**Search among crystals that contain indium for a target minimum direct gap**

This section records a search among 9 crystals that contain indium for one with a minimum direct gap of 0.625 eV, within 0.040 eV. Each candidate was calculated in turn with B3PW91 in VASP 6.6.1. For the structures I relied on a prior relaxation with r2SCAN. I already had the mean atomic mass for each candidate, as given below.

| candidate | structure | mean atomic mass (u) |
|---|---|---|
| GaIn5P6 | P3m1 | 69.1 |
| ZnInNO | Pmc2_1 | 52.6 |
| AlIn4Sb5 | I-4m2 | 109.5 |
| GaIn5As6 | P3m1 | 91.1 |
| GaIn5Sb6 | P3m1 | 114.5 |
| GaIn5N6 | P3m1 | 60.7 |
| LiInO2 | I4_1/amd | 38.4 |
| In2CuAsTe2 | I-4m2 | 103.9 |
| In2CuAsSe2 | I-4m2 | 87.7 |

For crystals that contain indium, earlier results indicate that a higher mean atomic mass mostly goes with a smaller value of minimum direct gap, and I chose the candidates with this in mind.

1. My first calculation was for ZnInNO. The result is 1.646 eV.
2. Too high, so I looked for a higher mean atomic mass and took GaIn5P6 (69.1 u). The result is 1.616 eV.
3. Since the result is too high, the next candidate has a higher mean atomic mass. I chose GaIn5As6 (91.1 u), which gives 0.618 eV.

This is the crystal sought, with a value that matches 0.625 eV within the tolerance.